Target: a band gap of 5.2 eV, within 0.2 eV. The candidates are 14 crystals of three elements. Their band gap is calculated one by one with HSE06 in VASP. All structures had first been relaxed with r2SCAN.

The mean atomic mass of every candidate is already known. It is listed below.

| candidate | structure | mean atomic mass (u) |
|---|---|---|
| GaInSb2 | P3m1 | 107 |
| Y2Si2S7 | C2/m | 42 |
| HfZnO3 | R-3 | 58 |
| ZrHfO4 | P4/nbm | 56 |
| Zn3PbTe4 | Pm-3m | 114 |
| Mg3NiO4 | Pm-3m | 24 |
| MgZn3S4 | P-43m | 44 |
| MnCO3 | R-3c | 23 |
| BSbO4 | I4_1/amd | 33 |
| Ge3Se4O2 | P1 | 63 |
| Sc3GaO6 | R3 | 30 |
| Ta2Al3Ni | R-3m | 84 |
| AlIn2N3 | Immm | 50 |
| SnPb5S6 | C2/m | 112 |

Earlier results for crystals of three elements show a trend. Those with a higher mean atomic mass mostly have a smaller band gap. This guides the choice. The rule applies only to crystals of three elements.

1. The opening candidate is Zn3PbTe4, with a result of 0.0 eV.
2. The result is below the target. So a crystal with a lower mean atomic mass comes next: Y2Si2S7, at 42 u. It yields 2.5 eV.
3. That is too low. The next candidate has a lower mean atomic mass. It is MnCO3, with a mean atomic mass of 23 u. It gives 5.3 eV.

That is the crystal looked for. No further candidates are needed.